Share of Pd replaced by Au needed for a chosen density in Pd (fcc)

Which share of Pd replaced by Au brings the density of Pd (fcc) to 14.1 g/cm³? We accept results within 0.3 g/cm³. Each run is done with GPAW at the PBE level. The list of possible settings is fixed: 0, 25, 50, 75 and 100 %. Runs at other settings are not possible.

At 75 %, the first calculation gives 16.6 g/cm³.
The value is above the target. To find the direction, a second run is made at 100 %. The result is 18.0 g/cm³.
A straight line through the last two runs reaches the target at about 30 %. The nearest available setting is 25 %, which gives 13.4 g/cm³.
The runs at 25 % and 75 % lie on either side of the target. A run at 50 %, between them, gives 15.1 g/cm³.
None of the available settings hits the target of 14.1 g/cm³. It sits between the results for the adjacent settings 25 % and 50 %. Both are outside the tolerance. Of the two, 25 % is closer, with 13.4 g/cm³. Linear interpolation reaches the target at about 35 %.